Matching a target elastic constant C11 within crystals that contain sulfur

Among 9 crystals that contain sulfur, we look for an elastic constant C11 of 85.87 GPa, within 5.00 GPa, and run LDA in SIESTA 5.4.2 on one candidate at a time.

The following table collects the volume per atom of the candidates, taken from earlier calculations.

| candidate | volume per atom (Å³) |
|---|---|
| CdCu3S4 (P3m1) | 18.1 |
| HgS (wurtzite) | 24.2 |
| SnS (WC type) | 23.2 |
| WS2 (R3m) | 16.9 |
| PtSnS4 (P-3m1) | 19.1 |
| MgS (wurtzite) | 22.4 |
| MgZn2SeS2 (I-4m2) | 20.7 |
| Cd5Se4S (R3m) | 26.8 |
| GeS (rock salt) | 19.0 |

Earlier work on crystals that contain sulfur shows the elastic constant C11 mostly falling as the volume per atom rises, so candidates with a larger volume per atom are expected to have a lower elastic constant C11.

WS2 comes first and gives 270.28 GPa. Too high. The next candidate, HgS, has a larger volume per atom (24.2 Å³) and yields 115.21 GPa. Since the value lies above the target, we choose a larger volume per atom and calculate Cd5Se4S (26.8 Å³), which gives 88.82 GPa. The search therefore ends with this crystal after three runs.